### Choice of a crystal with a prescribed elastic constant C12 from crystals of space group P3m1

This section looks among 8 crystals of space group P3m1 for one whose elastic constant C12 lies within 0.60 GPa of 31.14 GPa. Each candidate was calculated in turn with rev-vdW-DF2 in CP2K 2026.2.

I list below the formation energy of the candidates, as known from earlier calculations.

```
candidate	formation energy (eV/atom)
ZnCd3Te4	-0.488
SiSeS	-0.481
PtSnS4	-0.470
Ag2PbBiI	-0.054
MoSnTe4	0.055
TaPtSnS6	-0.726
Ag2PbSbI	-0.130
ScInN2	-0.900
```

Earlier results for crystals of space group P3m1 show that those with a higher formation energy mostly have a lower elastic constant C12, and I used this to guide the choice.

A first calculation for TaPtSnS6 gave 44.51 GPa. The value was too high. ZnCd3Te4 has a higher formation energy (−0.488 eV/atom) and gave 31.17 GPa. With this result inside the tolerance, this crystal is the one sought, found after two runs.